This search varies the pressure for NbSiC2 (P6_3mc). The target is a maximum zone-centre phonon frequency without LO shift of 772 cm⁻¹, give or take 5 cm⁻¹. The calculations use PET-OMAD-S in UPET 0.3.1. Runs are possible only at 0, 5, 10 and 20 GPa.

The first run, at 0 GPa, gives 717 cm⁻¹.

The first run at an extreme setting gave a value that was too low. This leaves settings on one side only. We therefore try 5 GPa. The result is 746 cm⁻¹.

The last two runs, joined by a straight line, hit the target near 9.5 GPa. The closest available setting is 10 GPa, which gives 772 cm⁻¹.

This result meets the target. The search stops after three runs.

Here are the runs described above, listed in the order made.

\begin{tabular}{lr}
\hline
pressure (GPa) & max. phonon at Γ, no LO shift (cm⁻¹) \\
\hline
0 & 717 \\
5 & 746 \\
10 & 772 \\
\hline
\end{tabular}